### The density of crystals of two elements and the choice of a crystal

Calculations with PBE+D3 in GPAW 26.7.0, one candidate at a time, are to find which of 9 crystals of two elements has a density of 10.6 g/cm³ within 0.2 g/cm³. Already known for each candidate is the mean atomic mass, listed as follows.

| candidate | mean atomic mass (u) |
|---|---|
| TiSi2 (P6/mmm) | 34.68 |
| NdN (rock salt) | 79.12 |
| TiSi (Cmmm) | 37.98 |
| NbRh (Pmma) | 97.91 |
| CuO (NiAs type) | 39.77 |
| SiO2 (P3_221) | 20.03 |
| SiO2 (P6_422) | 20.03 |
| LiO (CsCl type) | 11.47 |
| HgTe (zinc blende) | 164.09 |

Earlier results for crystals of two elements show that those with a higher mean atomic mass mostly have a higher density. The choice of candidate follows this rule.

The search starts with SiO2 (P6_422), which gives 2.4 g/cm³.

This result is too low, so a crystal with a higher mean atomic mass is taken next: NbRh, with a mean atomic mass of 97.91 u. It gives 10.5 g/cm³.

This is the crystal in question, and no further candidates need be examined.